The aim of this search is to identify, among 13 films that contain oxygen, one whose electron affinity equals 2.94 eV to within 0.10 eV. Each candidate was calculated individually with ABINIT 10.8.3 at the PBEsol level.

The following table lists, for each candidate, the band gap established in earlier calculations.

| candidate | crystal structure | film | band gap (eV) |
|---|---|---|---|
| Sc2TeSeO(11-20) | R3m | 5.5 Å | 1.3 |
| LiNbO3(11-20) | R3c | 10.3 Å | 3.1 |
| Si2SeO3(0001) | – | 7 Å, Se at the surface | 2.3 |
| ScGaO3(100) | C2/m | 18.8 Å | 3.5 |
| ZnHgO2(11-20) | P3m1 | 6.7 Å | 1.2 |
| Ti2SO3(101) | – | 10 Å, S at the surface | 1.5 |
| Hf2SO3(001) | – | 10 Å, S at the surface | 2.6 |
| Y2O3(0001) | P-3m1 | 11.6 Å | 4.2 |
| Mg2Zn5Cd3O10(11-20) | – | 8 Å, Mg at the surface | 1.1 |
| ZrHfO4(001) | P2_1/c | 10.7 Å | 3.6 |
| LuVO4(110) | I4_1/amd | 4.9 Å | 3.0 |
| Li2O(111) | antifluorite | 7.9 Å | 3.0 |
| Zn5Cd3Hg2O10(11-20) | – | 8 Å, Hg at the surface | 1.0 |

Previous results for films that contain oxygen show a general tendency for the electron affinity to be smaller when the band gap is larger, and candidates were chosen with this in mind.

Starting with Ti2SO3(101), the calculated electron affinity is 5.69 eV. This is too high, so a crystal with a larger band gap was chosen next: ScGaO3(100), with a band gap of 3.5 eV. It gives 2.98 eV. This crystal meets the requirement, and no further candidates were examined.